# Search among crystals of space group R3 for a target transverse speed of sound

Which of 12 crystals of space group R3 has a transverse speed of sound of 2.318 km/s, within 0.060 km/s? The transverse speed of sound is calculated for one candidate at a time with MACE-MPA-0 in MACE.

The volume per atom of each candidate is known from previous calculations:

| candidate | volume per atom (Å³) |
|---|---|
| LaLuScAlO6 | 12.9 |
| Al8AsP7 | 19.6 |
| ScFe2BiO6 | 12.3 |
| Ru4Si3Sn | 14.4 |
| BaCdSn2O6 | 15.0 |
| K2NbBiO6 | 16.9 |
| BaSrLaRuO6 | 15.7 |
| ScAl2GaSe6 | 22.0 |
| Zn4Si3GeO12 | 9.0 |
| Li4TaNbVBiO12 | 11.0 |
| Mg2HfSnO6 | 11.8 |
| Al2SiSnO6 | 10.2 |

In earlier results for crystals of space group R3, the transverse speed of sound is mostly lower when the volume per atom is larger. This is used to choose the next candidate.

The first candidate is LaLuScAlO6, with a calculated transverse speed of sound of 3.169 km/s.

The result exceeds the target. Next is a crystal with a larger volume per atom, K2NbBiO6 (16.9 Å³), which gives 2.412 km/s.

The value is above the target, so Al8AsP7 comes next. Its volume per atom, 19.6 Å³, is larger, and its result is 3.846 km/s.

With Al8AsP7, the result went the wrong way, so the volume per atom is not all that counts. The search goes on from here. Since the value is above the target, a candidate with a larger volume per atom follows: ScAl2GaSe6, at 22.0 Å³. Result: 2.285 km/s.

The target value 2.318 km/s is met by this crystal, and the search stops.